At which thickness of a film with (100) faces does the band gap of Al2SbAs (P-4m2) reach 0.53 eV, within 0.02 eV? This is determined by calculations with PBE in SIESTA. Runs are possible only at the following settings: 6.4, 10.6, 14.8 and 19.1 Å.

A first run at 10.6 Å gives 0.49 eV. Below target. To learn the direction, 19.1 Å is tried next: 0.64 eV. The target lies between the results at 10.6 Å and 19.1 Å, so 14.8 Å is taken next. It gives 0.54 eV. This meets the target of 0.53 eV within the tolerance. No further runs were made.